The question in this part is which of 12 crystals of three elements has a longitudinal speed of sound of 4.316 km/s, within 0.080 km/s, where the longitudinal speed of sound is calculated for one candidate at a time with WC in SIESTA.

The following table summarises the volume per atom of each candidate as known from earlier calculations.

```json
[
  {"candidate": "AlIn3P4 (P-43m)", "volume per atom (Å³)": 24.45},
  {"candidate": "CaZn3O4 (Amm2)", "volume per atom (Å³)": 13.44},
  {"candidate": "FeRuSe4 (P2/m)", "volume per atom (Å³)": 17.48},
  {"candidate": "Mg3SnSe4 (Pm-3m)", "volume per atom (Å³)": 22.70},
  {"candidate": "Sr2AsBr (R-3m)", "volume per atom (Å³)": 32.10},
  {"candidate": "ZnHgS2 (P6_3mc)", "volume per atom (Å³)": 22.53},
  {"candidate": "Ga2SbAs (P3m1)", "volume per atom (Å³)": 26.16},
  {"candidate": "Li2NbF6 (P-31m)", "volume per atom (Å³)": 10.93},
  {"candidate": "Li2HfF6 (P-31m)", "volume per atom (Å³)": 11.05},
  {"candidate": "HfZnCu2 (Heusler)", "volume per atom (Å³)": 13.97},
  {"candidate": "SnPb3Te4 (Pm-3m)", "volume per atom (Å³)": 33.31},
  {"candidate": "ZnSnS2 (R-3m)", "volume per atom (Å³)": 19.80}
]
```

The choice of candidates was guided by earlier results for crystals of three elements, which show that those with a larger volume per atom mostly have a lower longitudinal speed of sound. Starting with HfZnCu2, the longitudinal speed of sound comes out as 4.561 km/s. Because the last result is too high, FeRuSe4 was taken next, as its volume per atom of 17.48 Å³ is larger, and the calculation gives 5.928 km/s. This does not fit the rule of thumb, since the result for FeRuSe4 is further from the target, which means that more than the volume per atom is involved, and the search continues. Because the last result is too high, SnPb3Te4 was taken next, as its volume per atom of 33.31 Å³ is larger, and the calculation gives 3.326 km/s. A straight line through the last two results puts the target at a volume per atom of about 27.29 Å³. Of the remaining candidates, Ga2SbAs comes closest with 26.16 Å³, and it gives 4.351 km/s. This value is sufficiently close to the target, so this crystal is the one the search was aiming for.